Mean nearest-neighbour distance of W2MoS6 (P3m1) as a function of biaxial strain in the (0001) plane

Aim: find the biaxial strain in the (0001) plane at which W2MoS6 (P3m1) has a mean nearest-neighbour distance of 2.444 Å, within 0.002 Å. Method: rVV10, run in the unnamed code. No setting other than -3, -1.5, 0, +1.5 and +3 % can be run.

Starting at +1.5 %, the value comes out at 2.450 Å.

So far the result is too high. It is known that stretching a crystal usually moves its atoms apart. The search therefore moves to 0 %, which gives 2.439 Å.

The results for 0 % and +1.5 % lie on either side of 2.444 Å. These are adjacent settings, so there is nothing left to try, and neither is within the tolerance. Of the two, 0 % comes closer with 2.439 Å. Interpolating linearly gives about +0.7 % for the target.